We want to know at which biaxial strain in the (100) plane the mean nearest-neighbour distance of SrCaTiSnO6 (I-4) comes to 2.0786 Å, allowing a deviation of 0.0010 Å. Calculations with rigid-ion Morse in LAMMPS give the answer. The set of allowed settings is limited to -1.5, -1, -0.5 and 0 %.

As a starting point, we take 0 %. The result is 2.0847 Å. We know that stretching a crystal usually moves its atoms apart. With the current value too high, this points to -1 % as the next setting, which gives 2.0718 Å.

Following a straight line through the last two points, the target should lie near -0.47 %. So the next run is at -0.5 %, the closest setting, and gives 2.0782 Å. That is close enough to 2.0786 Å, and no further runs are needed.

All runs described so far are summarised below, in the order in which they were performed.

```
strain (%)  mean nearest-neighbour distance (Å)
0                                        2.0847
-1                                       2.0718
-0.5                                     2.0782
```